Calculations with PBEsol in VASP 6.6.1 were performed for one candidate at a time, to identify which of 11 crystals that contain titanium has an effective electron mass of 0.59 mₑ within 0.03 mₑ. The table below lists the band gap of each candidate as known from earlier calculations.

```
candidate            band gap (eV)
LaTiNO2 (Pmma)                0.72
ThTi2O6 (C2/c)                3.21
Ti4PdPt3Ge4 (P-43m)           0.87
BaSrZrTiO6 (F-43m)            2.36
SrMgHfTiO6 (Pmm2)             2.58
TiAg4Se4 (I-42m)              0.96
Li8TiSnO8 (Amm2)              3.40
La2Ti2O7 (Cmc2_1)             2.78
Ti2Si3SnO12 (P1)              3.65
ZrTi2GeO8 (Cm)                2.62
Ca2TiSnO6 (R3)                3.17
```

Earlier results for crystals that contain titanium show that those with a larger band gap mostly have a larger effective electron mass. This trend guided the choice of candidates. For Li8TiSnO8, the first candidate, the calculated effective electron mass is 0.74 mₑ. The result is too high. The next candidate, ThTi2O6, has a smaller band gap (3.21 eV) and gives 2.79 mₑ. Against the rule of thumb, ThTi2O6 lies further from the target. Other factors than the band gap evidently matter. The search continues. Since the value exceeds the target, LaTiNO2 was taken next because of its smaller band gap of 0.72 eV. The result is 0.53 mₑ. Linear estimate: a band gap of about 0.79 eV. Nearest remaining candidate: Ti4PdPt3Ge4, with 0.87 eV. Result: 0.54 mₑ. This is below the target, so a crystal with a larger band gap was chosen next: TiAg4Se4, whose band gap is 0.96 eV. It gives 0.58 mₑ. This crystal meets the criterion, and the search stops here.